## Screening crystals that contain niobium for a given mean nearest-neighbour distance

The aim was to find, among 13 crystals that contain niobium, a crystal whose mean nearest-neighbour distance is 2.176 Å to within 0.030 Å. Each candidate was calculated separately using PBE in the unnamed code.

The candidates and their known mean atomic masses are as follows.

| candidate | structure | mean atomic mass (u) |
|---|---|---|
| NbMnB4 | Pmmm | 31.8 |
| BaNbO3 | cubic perovskite | 55.6 |
| Nb4AsP3 | C2 | 67.4 |
| Nb4AlN5 | C2/m | 46.9 |
| SrNb3S6 | R3m | 55.9 |
| NbMnP2 | P-3m1 | 52.4 |
| Nb3Ni8 | C2/m | 68.0 |
| NbW2CN2 | P3m1 | 83.4 |
| LiNbO3 | R-3c | 29.6 |
| ScTa2NbRe2 | Cm | 145.4 |
| SrTa2NbC6 | Cm | 61.4 |
| KLiNbSbO6 | R3 | 35.7 |
| TiNbN2 | P4/mmm | 42.2 |

For crystals that contain niobium, previous results indicate that the mean atomic mass and the mean nearest-neighbour distance tend to rise together: where the mean atomic mass is higher, the mean nearest-neighbour distance is mostly larger as well. This informs the order of candidates.

1. For the first candidate, NbMnB4, the mean nearest-neighbour distance comes out as 1.937 Å.
2. Since the result is below the target, I chose a crystal with a higher mean atomic mass, namely SrNb3S6 (55.9 u), which gave 2.512 Å.
3. Draw a straight line through the last two points. It reaches the target at a mean atomic mass of roughly 41.8 u. TiNbN2, at 42.2 u, is the closest match left. It gives 2.163 Å.

With this result, the crystal sought has been found, after three runs.